Calculations with PBEsol in Quantum ESPRESSO were used to establish at which biaxial strain in the (0001) plane the band gap of ScAlIn2O6 (R3) comes to 2.928 eV, with a tolerance of 0.010 eV. No settings other than -2.4, -1.2, 0, +1.2 and +2.4 % are accessible in the calculations.

The first setting tested was 0 %, giving 2.855 eV. The value falls short of the target, and with a single point the direction of change is unknown. A second calculation at +1.2 % gave 2.724 eV. A linear estimate from the last two results places the target near -0.7 %. The closest available setting is -1.2 %, which gave 2.935 eV. The target of 2.928 eV is thereby met within the tolerance, and the search was stopped.